Which of 16 crystals with the rock-salt structure has a lattice parameter a of 5.01 Å, within 0.08 Å, is determined by calculating the lattice parameter a for one candidate at a time with PBEsol+D4 in VASP. Known values of mean atomic mass for all candidates are given in the following table.

| candidate | mean atomic mass (u) |
|---|---|
| EuS | 92 |
| NbC | 52 |
| SnTe | 123 |
| PbSe | 143 |
| TiC | 30 |
| TlS | 118 |
| HfC | 95 |
| LaTe | 133 |
| CdS | 72 |
| InAs | 95 |
| LiCl | 21 |
| CdSe | 96 |
| CoO | 37 |
| HgTe | 164 |
| WC | 98 |
| PbTe | 167 |

Among crystals with the rock-salt structure, a higher mean atomic mass has mostly gone with a larger lattice parameter a in earlier results. The choice of candidate is guided by this. The lattice parameter a of TlS, taken first, comes out as 5.68 Å. With the result too high, CdS is calculated next, as its mean atomic mass of 72 u is lower. The value obtained is 5.35 Å. A linear estimate from the last two results places the target at a mean atomic mass near 25 u. The closest remaining candidate is LiCl, at 21 u, which yields 5.03 Å. This is the crystal that was looked for. The search is concluded after three runs.